## Screening crystals that contain magnesium for a given maximum zone-centre phonon frequency without LO shift

Here we search 14 crystals that contain magnesium for a maximum zone-centre phonon frequency without LO shift of 213.3 cm⁻¹, allowing 10.0 cm⁻¹. The calculations use PBE in SIESTA 5.4.2 and treat one candidate at a time. From earlier calculations, the volume per atom of each candidate is already known. The values are listed below.

| candidate | volume per atom (Å³) |
|---|---|
| Mg4GeSn (P4/mmm) | 24.421 |
| Mg2SeS (P4/mmm) | 19.875 |
| MgO (zinc blende) | 12.448 |
| MgCuO2 (R-3m) | 9.843 |
| MgCd (Fd-3m) | 21.271 |
| MgO (wurtzite) | 12.370 |
| MgS (zinc blende) | 23.619 |
| Mg2ZrSnO6 (Fm-3m) | 13.619 |
| Mg3Te2Se (P-6m2) | 25.626 |
| Mg3Cu2O5 (I4/mmm) | 9.722 |
| Ca3Mg (Fm-3m) | 35.344 |
| LaMg (CsCl type) | 31.177 |
| Mg2SbBr (R-3m) | 27.172 |
| Mg2ZnPt3 (R-3m) | 16.980 |

Among crystals that contain magnesium, a larger volume per atom has mostly gone together with a lower maximum zone-centre phonon frequency without LO shift in earlier results. This helps us decide which candidate to try next.

We begin with Ca3Mg, which gives 183.8 cm⁻¹.

This is too low, so we turn to a crystal with a smaller volume per atom: LaMg, whose volume per atom is 31.177 Å³. It gives 209.6 cm⁻¹.

Since this falls within the tolerance, this crystal is the answer, found after two runs.